Finding the pressure that gives SrLa2SnO6 (P2_1/c) the wanted mean nearest-neighbour distance

Which pressure gives SrLa2SnO6 (P2_1/c) a mean nearest-neighbour distance of 2.192 Å, within 0.002 Å? Calculations with SevenNet-0 in SevenNet settle this. We can run the calculations only at 0, 1.5, 3 and 6 GPa.

The first run, at 0 GPa, gives 2.196 Å. With the value too high, we turn to 3 GPa, because pressure usually brings the atoms closer together. This run gives 2.175 Å. We take 1.5 GPa next, as the target lies between the values at 0 GPa and 3 GPa. This run gives 2.185 Å. We find no setting that hits 2.192 Å. The results for 0 GPa and 1.5 GPa sit on either side of it, both outside the tolerance. Of the two, 0 GPa is closer, with 2.196 Å. A straight line through both results crosses 2.192 Å near 0.5 GPa.

The table below lists every run described above, in the order we made them.

```json
[
  {"pressure (GPa)": 0, "mean nearest-neighbour distance (Å)": 2.196},
  {"pressure (GPa)": 3, "mean nearest-neighbour distance (Å)": 2.175},
  {"pressure (GPa)": 1.5, "mean nearest-neighbour distance (Å)": 2.185}
]
```